**Which strain along [11-20] under uniaxial stress gives Zr10AlSnPb6 (P-31m) the mean nearest-neighbour distance we want?**

The task is to find the strain along [11-20] under uniaxial stress at which Zr10AlSnPb6 (P-31m) has a mean nearest-neighbour distance of 2.9319 Å, within 0.0005 Å. I use r2SCAN in VASP 6.6.1 for the calculations. I can only run the calculations at 0, +0.75, +1.5 and +2.25 %, so the answer must be picked from these settings.

I begin with 0 %, which yields 2.9261 Å. The value so far is too low. Since stretching a crystal usually moves its atoms apart, I know which side to search on, and I try +1.5 % next. It gives 2.9320 Å. Close enough: the search finishes here, after two runs in total. By interpolation between runs, the setting for exactly 2.9319 Å is about +1.475 %.